Among 8 crystals of space group P3m1 that contain carbon, a crystal with a Fermi velocity of 7.974 ×10⁵ m/s, within 0.100 ×10⁵ m/s, is sought. Each Fermi velocity comes from a rev-vdW-DF2 calculation in VASP, done one candidate after another. Values of the volume per atom from earlier calculations are collected below for all candidates.

```
candidate  volume per atom (Å³)
VGeSnC                     17.9
VPbCO                      15.8
GePbCS                     19.0
GePbTeC                    21.7
TiPbSeC                    20.7
TiMoC                      12.5
B2TeC                      12.7
GePbSeC                    20.0
```

For crystals of space group P3m1 that contain carbon, earlier results indicate that the Fermi velocity is mostly higher where the volume per atom is larger, which informs the choice of candidate.

VGeSnC is the first candidate. Its Fermi velocity is 5.131 ×10⁵ m/s.

GePbTeC follows, as its volume per atom of 21.7 Å³ is larger and the last result was too low. The result is 12.139 ×10⁵ m/s.

From a linear estimate through the last two results, the target lies near a volume per atom of 19.4 Å³. The closest remaining candidate is GePbCS, at 19.0 Å³, giving 5.316 ×10⁵ m/s.

Using a straight line through the last two results, the target volume per atom is about 20.1 Å³. Among the remaining candidates GePbSeC is closest, at 20.0 Å³, and yields 7.930 ×10⁵ m/s.

This matches the target of 7.974 ×10⁵ m/s within the tolerance, and after four runs the crystal sought has been found.